Using MACE with MACE-MPA-0, we screen 15 crystals that contain strontium one by one for a maximum zone-centre phonon frequency without LO shift of 598.5 cm⁻¹ within 20.0 cm⁻¹. Each candidate's volume per atom, taken from earlier calculations, is listed in the table.

| candidate | structure | volume per atom (Å³) |
|---|---|---|
| SrLaZr2O6 | I-42m | 14.3 |
| Sr2GaSbO6 | P4/mmm | 12.9 |
| Sr2YRuO6 | R-3 | 14.2 |
| Sr2TiMnO6 | P4/mmm | 11.9 |
| SrCaSb | I4/mmm | 34.8 |
| Sr2HfTiO6 | C2/m | 13.1 |
| SrHg | CsCl type | 32.8 |
| SrSc2NbO6 | Pmc2_1 | 12.3 |
| Sr2RuSnO6 | C2/m | 13.3 |
| SrNbCrGeO6 | F-43m | 12.7 |
| SrHf3O6 | R32 | 13.0 |
| Sr2RuPbO6 | I4/m | 14.5 |
| SrLiSn | P6_3/mmc | 29.0 |
| BaSrTiNbO6 | F-43m | 13.4 |
| Sr2TiRuS6 | I4/m | 20.8 |

Guided by earlier results, in which crystals that contain strontium with a larger volume per atom mostly show a lower maximum zone-centre phonon frequency without LO shift, the search proceeds accordingly.

1. The first candidate, Sr2HfTiO6, gives 792.7 cm⁻¹.
2. The value is too high. Sr2TiRuS6, with a larger volume per atom (20.8 Å³), gives 381.1 cm⁻¹.
3. The linear estimate is a volume per atom of about 16.7 Å³. Sr2RuPbO6, whose volume per atom is 14.5 Å³, comes nearest and gives 469.8 cm⁻¹.
4. The value is too low. Sr2RuSnO6, with a smaller volume per atom (13.3 Å³), gives 668.2 cm⁻¹.
5. The result exceeds the target. Next is Sr2YRuO6, with a larger volume per atom of 14.2 Å³, which yields 728.8 cm⁻¹.
6. Contrary to the rule of thumb, Sr2YRuO6 moved the result away from the target. The volume per atom alone does not decide, and the search goes on. To lower the result, the next candidate has a larger volume per atom: SrLaZr2O6 at 14.3 Å³, yielding 600.5 cm⁻¹.

This crystal meets the target of 598.5 cm⁻¹, ending the search after six runs.